This part looks for the thickness of a film with (11-20) faces that gives RbSbF6 (R-3) a mean nearest-neighbour distance of 2.0022 Å, within 0.0010 Å. All runs use r2SCAN in the unnamed code. The workflow supports runs at 3.9, 7.7, 11.6 and 15.5 Å and at no other settings.

Our first run is at 11.6 Å and gives 2.0226 Å.

We are above the target but do not yet know which way to go, so we also run at 7.7 Å. That gives 2.0081 Å.

The direction was right, the distance too short. A run further along at 3.9 Å gives 2.0015 Å.

That is inside the tolerance for a target of 2.0022 Å, so we stop after three runs.